Share of Cl replaced by Br and the formation energy of CrCl3 (single layer)

We seek the share of Cl replaced by Br at which CrCl3 (single layer) has a formation energy of -0.957 eV/atom, within 0.010 eV/atom. The answer comes from SevenNet-l3i5 calculations in SevenNet. We can compute results at 0, 16.7, 66.7, 83.3 and 100 %, and at no other setting.

The search begins at 16.7 %, with a result of -1.138 eV/atom. The value is too low. A single run gives no direction, so we try 0 %. The result is -1.188 eV/atom. The last two runs suggest, on a straight line, about 77 %. So the next run is at 83.3 %, the nearest setting. It gives -0.963 eV/atom. This is within the tolerance, and the search ends.